Find, with PBE in ABINIT 10.8.3, the biaxial strain in the (0001) plane that gives SrSnB2O6 (R-3) a minimum direct gap of 3.754 eV within 0.020 eV. Runs can be made at 0, +1, +2 and +3 % only.

A first run at 0 % yields 4.081 eV. Since the first run, at an end setting, already gave a value that is too high, only one side is left. Next: +2 %, giving 3.897 eV. Drawing a straight line through the last two results gives roughly +3.6 %. The closest setting, +3 %, yields 3.756 eV. This matches 3.754 eV within the tolerance. The search ends after three runs.